The question is which of 13 point defects in crystals that contain oxygen has a change in volume per atom of 3.375 %, within 0.400 %. I calculated candidates one at a time using PBEsol in GPAW 26.7.0.

For each candidate, the distance to the site's neighbours from earlier calculations is as follows.

```
candidate	crystal structure	defect	mean distance to neighbours (Å)
Mg2Ti3O8	P6_3mc	Bi-doped, cell of 26 atoms	2.16
Al4SnO8	C2/m	Cl-doped, cell of 39 atoms	2.44
K2CdSe2O6	R-3m	Al-doped, cell of 44 atoms	1.70
Mg3Ti2O7	Cmc2_1	25% V	1.93
Al2CoO4	spinel	Au-doped, cell of 28 atoms	2.14
HfO2	P4_2/mnm	C-doped, cell of 24 atoms	2.21
AlInO3	Cm	16.7% Sn	2.04
Ge3SnO8	Cmmm	N-doped, cell of 24 atoms	1.96
Mg2ZnCdO4	P3m1	6.25% Cl	2.38
ZnGeO3	R-3	Au-doped, cell of 40 atoms	2.16
W3MoO12	P4	F-doped, cell of 32 atoms	2.00
SiGe3O8	C2	6.25% Cl	2.50
Ba2LaNbO6	C2/m	16.7% Cl	2.61
```

I chose the next candidate using a trend from earlier results for point defects in crystals that contain oxygen: where the distance to the site's neighbours is larger, the change in volume per atom is mostly larger as well. I began with Ba2LaNbO6 with 16.7% Cl and got 10.562 %. Too high. I moved to Au-doped Al2CoO4, whose distance to the site's neighbours is smaller at 2.14 Å, and got 3.251 %. This is the crystal I was looking for, so the search ends here.